GaN (wurtzite): mean nearest-neighbour distance against biaxial strain in the (11-20) plane

Runs with PBEsol in VASP are used to find the biaxial strain in the (11-20) plane at which GaN (wurtzite) reaches a mean nearest-neighbour distance of 1.952 Å. A deviation of up to 0.001 Å is accepted. The settings available for runs are 0, +1.2, +2.4 and +3.6 %, and no others.

We start at 0 %. The result is 1.945 Å.

The current value is too low. The next setting follows from physics, because stretching a crystal usually moves its atoms apart. We choose +1.2 %. It yields 1.952 Å.

The result lies within the tolerance. No further runs are needed.